We determine the biaxial strain in the (001) plane at which IrMoO5 (Amm2) has a density of 6.190 g/cm³. The tolerance is 0.020 g/cm³. Calculations use MACE-MPA-0 as implemented in MACE 0.3.16. Calculations are available only at -2.4, -1.2, 0, +1.2 and +2.4 %.

At 0 %, the first calculation yields 6.412 g/cm³.

The result to date is too high. The next step follows from the fact that stretching a crystal usually lowers its density. Setting +2.4 % gives 6.178 g/cm³.

The result 6.178 g/cm³ at +2.4 % lies within the tolerance. The search ends after two runs.

Interpolating the runs, we estimate that +2.28 % would give exactly 6.190 g/cm³.